Adjustment of the pressure to reach a chosen linear thermal expansion coefficient at 300 K for TaB2 (P6/mmm)

For TaB2 (P6/mmm), we look for the pressure giving a linear thermal expansion coefficient at 300 K of 5.81 ×10⁻⁶/K, accepting results within 0.05 ×10⁻⁶/K. The calculations use PBEsol in VASP. Calculations can be carried out only at 0, 3, 6 and 9 GPa, so any answer is restricted to these settings.

At 0 GPa, the initial run yields 6.17 ×10⁻⁶/K.

The first run used a setting at the end of the available range, and its result was too high. Only settings on one side therefore remain, and the next to try is 3 GPa, which gives 5.83 ×10⁻⁶/K.

As this falls within the tolerance, the search is complete after two runs.